Which of 12 crystals of two elements has an elastic constant C11 of 615.81 GPa within 10.00 GPa? To answer this, the elastic constant C11 was calculated candidate by candidate using HSE06 in the unnamed plane-wave code. Values of the volume per atom from earlier calculations are collected below for all candidates.

| candidate | structure | volume per atom (Å³) |
|---|---|---|
| NiSi2 | fluorite | 13.012 |
| AlHg2 | I4/mmm | 21.615 |
| NbMo3 | Fm-3m | 15.865 |
| In2Rh | antifluorite | 21.020 |
| Au3N | ReO3 type | 19.600 |
| Ag3P | ReO3 type | 27.870 |
| IrSn | P6/mmm | 19.598 |
| WGe2 | I4/mmm | 14.941 |
| Be2C | antifluorite | 6.654 |
| VRh3 | Cu3Au type | 13.205 |
| Cr2Al | I4/mmm | 12.201 |
| NbO2 | I4_1/a | 11.622 |

Earlier results for crystals of two elements show that those with a larger volume per atom mostly have a lower elastic constant C11. This trend guided the choice of candidates.

Starting with WGe2, the elastic constant C11 comes out as 383.73 GPa. The result is too low. The next candidate, Be2C, has a smaller volume per atom (6.654 Å³) and gives 612.14 GPa. The result matches the target of 615.81 GPa within the tolerance, so this is the crystal sought.